Which of 11 crystals that contain niobium has a density of 8.192 g/cm³, within 0.200 g/cm³? Runs with TPSS in VASP test one candidate at a time.

Each candidate's mean atomic mass is already available:

\begin{tabular}{lrr}
\hline
candidate & structure & mean atomic mass (u) \\
\hline
Sr2NbSbO6 & Pmm2 & 48.6 \\
Ti2NbGe6 & C222 & 69.4 \\
TaNbP2 & P4/mmm & 84.0 \\
KCaNbWO6 & F-43m & 45.2 \\
NbAlC2 & P4/mmm & 36.0 \\
Sr2NbBiO6 & Pmm2 & 57.3 \\
TaNbC2 & P4/mmm & 74.5 \\
NbRu & CsCl type & 97.0 \\
TiTaNbN3 & P3m1 & 60.6 \\
Sr2TiNbO6 & P4/mmm & 41.2 \\
Nb4CN3 & Pmm2 & 53.2 \\
\hline
\end{tabular}

Earlier results for crystals that contain niobium show a trend. Those with a higher mean atomic mass mostly have a higher density. This guides the choice of candidates.

The first candidate, Sr2NbSbO6, gives 4.912 g/cm³. Too low. So the next candidate has a higher mean atomic mass. This is TaNbC2, at 74.5 u. Result: 10.921 g/cm³. A straight line through the last two results puts the target at a mean atomic mass of about 62.7 u. Closest among those left is TiTaNbN3 (60.6 u), which gives 9.609 g/cm³. Above the target. Next candidate: Nb4CN3, with a lower mean atomic mass of 53.2 u. Result: 8.164 g/cm³. The result is within the tolerance. This crystal is the answer. The search took four runs.